Out of 10 crystals of space group P3m1 that contain ruthenium, I looked for one with a maximum zone-centre phonon frequency without LO shift of 325.76 cm⁻¹, within 20.00 cm⁻¹. Each candidate was calculated in turn using SevenNet-l3i5 in SevenNet. Earlier calculations give the volume per atom for every candidate, as shown in the following table.

```
candidate   volume per atom (Å³)
TaCrRu2N4                   10.3
RuW3CN3                     10.6
RuMoCN                      10.6
MnCoRu2Ge2                  13.2
TiRuCN                      10.3
RuMoN2                      10.5
Al6CoNiRu                   15.5
RuWCN                       10.6
Al6CoRu3                    15.1
CoNiRuGe6                   15.7
```

The choice of candidates was guided by earlier results for crystals of space group P3m1 that contain ruthenium, in which a larger volume per atom is mostly accompanied by a lower maximum zone-centre phonon frequency without LO shift.

First, RuMoCN was calculated, and the result is 724.29 cm⁻¹.

Since the result is too high, I moved to Al6CoRu3, whose volume per atom is larger at 15.1 Å³, and this gives 372.72 cm⁻¹.

A linear estimate based on the last two results suggests a volume per atom of about 15.7 Å³. Of the remaining crystals, CoNiRuGe6 (15.7 Å³) lies nearest to this, and its result is 255.98 cm⁻¹.

Based on a straight line through the last two results, the volume per atom needed is about 15.3 Å³. The closest remaining candidate is Al6CoNiRu (15.5 Å³), giving 328.82 cm⁻¹.

The result is within the tolerance of the target, which means this is the crystal being looked for. The search took four runs.